For AlGaIn2O6 (P-6m2), the biaxial strain in the (0001) plane is to be found at which the density comes to 6.14 g/cm³, with a tolerance of 0.01 g/cm³. The runs are done with MACE-MPA-0 in MACE 0.3.16. Only the settings -2.25, -1.5, -0.75 and 0 % can be used for the runs.

A first run at 0 % gives 6.03 g/cm³. It is known that stretching a crystal usually lowers its density. With the current value too low, the search was therefore moved to -1.5 %, which gave 6.14 g/cm³. The result lies close enough to the target, and no further runs are needed. In total, two runs were made.